The question: at which strain along [0001] under uniaxial stress does the minimum direct gap of Zn5SeS4 (R3m) reach 1.67 eV, within 0.01 eV? Calculations with revTPSS in VASP answer it. The atomic positions and cells had already been relaxed with PBEsol. Runs are available only at -2, -1, 0, +1 and +2 %.

At 0 %, the first run yields 1.82 eV.

Too high so far. We cannot yet tell which way to move. The second run, at +2 %, yields 1.68 eV. With 1.68 eV at +2 %, the target of 1.67 eV is met. The search ends after two runs.